Our task is to find, among 10 crystals of three elements, a crystal whose formation energy is -3.23 eV/atom, within 0.10 eV/atom. Each candidate is calculated in turn with MACE-MPA-0, using MACE. Earlier calculations have already provided the mean nearest-neighbour distance for all candidates. They are collected in the following table.

| candidate | mean nearest-neighbour distance (Å) |
|---|---|
| YNbO4 (I-4m2) | 2.0450 |
| NbAl5Pt2 (I4/mmm) | 2.6315 |
| Mg3ZnO4 (C2/c) | 2.1243 |
| Ca3ZnO4 (P-6m2) | 2.2267 |
| CoNi2Pt (P4mm) | 2.5229 |
| Zn4SiS6 (Cc) | 2.2598 |
| NiRuSi2 (P2_1) | 2.3582 |
| LaSc3B (Pm-3m) | 2.6183 |
| KHgS (C2/m) | 2.8582 |
| BaAl2P2 (P6_3/mmc) | 2.6122 |

A useful guide comes from earlier results for crystals of three elements. Those with a larger mean nearest-neighbour distance mostly have a higher formation energy, so we pick candidates with this in mind. The search opens with Ca3ZnO4. Its formation energy is -2.59 eV/atom. This is too high, so we turn to a crystal with a smaller mean nearest-neighbour distance: YNbO4, whose mean nearest-neighbour distance is 2.0450 Å. It gives -3.17 eV/atom. That is close enough to the target of -3.23 eV/atom, so this crystal is our answer.